At which share of Pd replaced by Pt does the volume per atom of Cs2Pd3Se4 (Fmmm) reach 28.39 Å³, within 0.02 Å³? Calculations with PBEsol in Quantum ESPRESSO 7.5 answer this question. Only the following settings are available for the runs: 0, 33.3, 66.7 and 100 %.

A first run at 33.3 % results in 28.24 Å³. Too low so far. A single run cannot show the direction, so the next run is at 66.7 %, which gives 28.38 Å³. The target of 28.39 Å³ is met within the tolerance, and no further runs are needed.